To find the biaxial strain in the (001) plane that brings the volume per atom of Zr3Nb3C2N4 (P4mm) to 11.453 Å³ (tolerance 0.040 Å³), we ran a series of PET-MAD-S 1.6 calculations in UPET 0.3.1. Only the settings -1.5, 0, +1.5 and +3 % are accessible in the present set of runs.

We started at 0 %, which gives 11.745 Å³.

At this stage the result was too high. It is known that stretching a crystal usually gives it more volume, so -1.5 % was chosen next, giving 11.465 Å³.

No further settings were tried, as this value falls within the tolerance. The search thus required two runs.